Cu2As2O7 (C2): determination of the biaxial strain in the (100) plane required for a specified density

This memo sets out a search for the biaxial strain in the (100) plane giving Cu2As2O7 (C2) a density of 4.51 g/cm³ within 0.01 g/cm³, using SevenNet-l3i5 calculations in SevenNet. Calculations can only be run at the following settings: -2, -1, 0, +1 and +2 %.

A first calculation at 0 % yields 4.45 g/cm³.

It is known that stretching a crystal usually lowers its density. As the present value is too low, the next run uses -2 %, which returns 4.56 g/cm³.

A straight line through the last two runs reaches the target at about -1.1 %. The nearest available setting is -1 %, which gives 4.51 g/cm³.

That is close enough to the target, and the search stops at this point.